### Setting the band gap of HfSe2 (single layer) by adjusting the biaxial strain in its plane

At which biaxial strain in its plane does HfSe2 (single layer) attain a band gap of 0.68 eV within 0.02 eV? I address this question with PBEsol in VASP 6.6.1. For this question I was limited to 0, +1, +2 and +4 %.

A first calculation at 0 % results in 0.43 eV. I began at an extreme of the setting range and obtained a value below the target. That left settings on one side only, and I continued with +1 %, which yielded 0.57 eV. Following a straight line through the last two runs, the target should lie near +1.8 %. The nearest available setting, +2 %, gives 0.69 eV. This is close enough to 0.68 eV to meet the tolerance, and I stopped there.

The following table collects these runs in the order I made them.

```
strain (%)  band gap (eV)
0                    0.43
1                    0.57
2                    0.69
```